Goal: find the share of Li replaced by La at which the lattice parameter a of LiAg (CsCl type) reaches 3.70 Å, within 0.03 Å. Calculations with PW91 in SIESTA. The grid of settings is fixed at 0, 25, 75 and 100 %, so every run has to use one of these.

At 0 % the result is 3.15 Å. Too low on the first run, which already used an extreme setting. The search can only continue on the opposite side. 25 % gives 3.45 Å. The step went the right way but too little. At 100 % the result is 3.79 Å. Drawing a line through the last two results gives about 80 %. At 75 % the result is 3.71 Å. This result is close enough to 3.70 Å, and the search ends.